### Tuning the lattice parameter a of CdS (rock salt) by share of Cd replaced by Sb

The lattice parameter a of CdS (rock salt) should reach 5.4540 Å within 0.0040 Å. The share of Cd replaced by Sb is varied to find the point. Method: r2SCAN, program: the unnamed code. Calculations can be done for 0, 6.25, 12.5 and 25 % and for no other settings.

Starting point: 12.5 %. Result: 5.4971 Å. This is too high. One run does not show which way to go, so a second run is made at 0 %. It gives 5.4533 Å. This is close enough. The search is complete after two runs.